The task: among 9 crystals that contain gallium, find one with an estimated Vickers hardness of 7.3 GPa, within 0.2 GPa. Each candidate takes a PET-MAD-S 1.6 calculation in UPET 0.3.1, run one after another. Each candidate's formation energy is known from earlier calculations and is shown below.

```
candidate           formation energy (eV/atom)
Al2GaIn2Sb5 (R3m)                        −0.23
Ga5AsN4 (Cm)                             −0.44
Al3GaIn2P6 (Cm)                          −0.56
Al2Ga2SbAsP2 (Pm)                        −0.44
Al2Ga4SbAs3P2 (Cm)                       −0.44
AlGaIn4Sb6 (P3m1)                        −0.21
Ga6As3P2N (Cm)                           −0.35
AlGa4Sb5 (R3m)                           −0.24
Ga5InSb6 (P3m1)                          −0.23
```

In earlier results for crystals that contain gallium, the estimated Vickers hardness mostly falls as the formation energy rises, so a higher formation energy points to a lower estimated Vickers hardness. This guides our choice.

Starting with AlGa4Sb5, we get an estimated Vickers hardness of 4.2 GPa. Too low. We pick a crystal with a lower formation energy, Ga6As3P2N (−0.35 eV/atom), and get 7.3 GPa. This is the crystal we were looking for.